### Finding the biaxial strain in the (100) plane that gives TiSi2O6 (C2) a target volume per atom

The target here is a volume per atom of 14.60 Å³ for TiSi2O6 (C2), accepted within 0.05 Å³. Runs at different values of the biaxial strain in the (100) plane are calculated with PBEsol in VASP until one meets it. No run can be made at settings other than -1, 0, +1 and +2 %.

The search starts at 0 %, where the result is 14.76 Å³. Because stretching a crystal usually gives it more volume, and the value so far is too high, the workflow moves to −1 %. This run gives 14.49 Å³. At this point the search stops with no match. The results for −1 % and 0 % enclose the target of 14.60 Å³, but both lie outside the tolerance, and no setting exists between them. The closest result belongs to −1 %, which gives 14.49 Å³. A straight line through the two results meets the target at about −0.6 %.